The aim here is to find the biaxial strain in the (001) plane at which C (diamond) has a band gap of 3.90 eV, to within 0.02 eV. The runs were done with PBEsol in ABINIT. Calculations are available only at the following settings: -3, -2, -1 and 0 %.

Starting from 0 %, the first result is 4.03 eV. The first run sat at one end of the available settings and its value came out too high. That leaves only the settings on one side, so the next run uses −2 %, which gives 3.76 eV.

A straight line through the last two runs reaches the target at about −1.0 %. The nearest available setting is −1 %, which gives 3.90 eV. That meets the target within the tolerance, which ends the search after three runs.